# Finding the pressure that gives Mo2Si5C7 (R3m) the wanted lattice parameter a

This entry tracks the search for the pressure that brings the lattice parameter a of Mo2Si5C7 (R3m) to 3.0806 Å, within 0.0020 Å, using PBEsol calculations in VASP 6.6.1. Keep in mind that results exist only at 0, 2, 4 and 8 GPa.

Starting at 0 GPa, we get 3.0915 Å. The value so far is too high. Since pressure usually shortens the lattice parameters, the next setting to try is 4 GPa, which gives 3.0723 Å. A straight line through the last two runs reaches the target at about 2.3 GPa. The nearest available setting is 2 GPa, which gives 3.0817 Å. This lands within the tolerance around the target of 3.0806 Å, so no further runs are needed.